### Finding the biaxial strain in the (001) plane at which AgO (P4_2/mmc) reaches a target density

For AgO (P4_2/mmc), the biaxial strain in the (001) plane giving a density of 7.39 g/cm³ within 0.01 g/cm³ is located with LDA calculations in SIESTA. The accessible settings are limited to -0.75, 0, +0.75 and +1.5 %.

The calculation at 0 % comes first and gives 7.44 g/cm³.

As stretching a crystal usually lowers its density and the result so far is too high, the search moves to +0.75 %, giving 7.39 g/cm³. The target of 7.39 g/cm³ is thus met within tolerance, after two runs.